# Finding the strain along [1-100] under uniaxial stress at which MgSiO3 (R-3) reaches a target mean nearest-neighbour distance

Using VASP 6.6.1 with HSE06, we search for the strain along [1-100] under uniaxial stress that gives MgSiO3 (R-3) a mean nearest-neighbour distance of 1.8013 Å, accepting any result within 0.0010 Å of this value. The setup permits computations at -4.5, -3, -1.5 and 0 %, and no further settings are included in the series.

We begin at 0 %, where the calculation yields 1.8084 Å. As the current result is too high and stretching a crystal usually moves its atoms apart, the search continues on the side this indicates, with −3 %. That run gives 1.7948 Å. From a straight line through the last two points, the target should lie at about −1.6 %. The closest setting that can be used is −1.5 %, which yields 1.8014 Å. The target of 1.8013 Å is thus met within the tolerance, which concludes the search.